Calculations with LAMMPS at the BKS level are used to find the strain along [001] under uniaxial stress at which SiO2 (I4_1/amd) has a uniaxial stress of −7.7 GPa ± 0.7 GPa. The data set contains runs at -2, -1, +1 and +2 % and at no other settings.

A first calculation at −1 % gives −3.8 GPa. The current value is too high. Since more stretching needs more tensile stress, the next setting is −2 %, which gives −7.7 GPa. This value meets the target within the tolerance, and the search is finished after two runs.